Finding the biaxial strain in the (110) plane at which Co2NiSi6 (I4/mmm) reaches a target density

The density of Co2NiSi6 (I4/mmm) should come to 5.09 g/cm³, within 0.01 g/cm³. Calculations in UPET with PET-OMAD-S show at which biaxial strain in the (110) plane this happens. Runs are possible only at -0.8, 0, +0.8 and +1.6 %.

A run at 0 % opens the search with 5.06 g/cm³.
The value so far is too low. Since stretching a crystal usually lowers its density, the next run uses -0.8 %. It gives 5.09 g/cm³.
This lies within the tolerance, so the search ends after two runs.